The mean nearest-neighbour distance of crystals of space group Cm: a search for a given value

Among 9 crystals of space group Cm, a crystal with a mean nearest-neighbour distance of 2.37 Å within 0.02 Å is sought. The candidates are calculated one after another with PBE+D3(BJ) in CP2K.

For all candidates the mean atomic mass is available beforehand, as given below.

| candidate | mean atomic mass (u) |
|---|---|
| AlAuBr2Cl2 | 75.78 |
| InB4P5 | 31.29 |
| Cd3SeS2 | 80.05 |
| Ga2SiGeO7 | 32.01 |
| Ga2AsP | 61.34 |
| GaB4P5 | 26.78 |
| MgZn2CdSe4 | 72.92 |
| Al4GaInN6 | 31.38 |
| AlB4P5 | 22.51 |

Among crystals of space group Cm, a higher mean atomic mass has been found in earlier results to go mostly with a larger mean nearest-neighbour distance, and the selection was guided accordingly. A value of 2.50 Å is found for the first candidate, MgZn2CdSe4. The value is too high, and Ga2AsP, having a lower mean atomic mass of 61.34 u, is therefore examined. It gives 2.39 Å. The target of 2.37 Å is reached within the tolerance, and the search was completed after two runs with this crystal.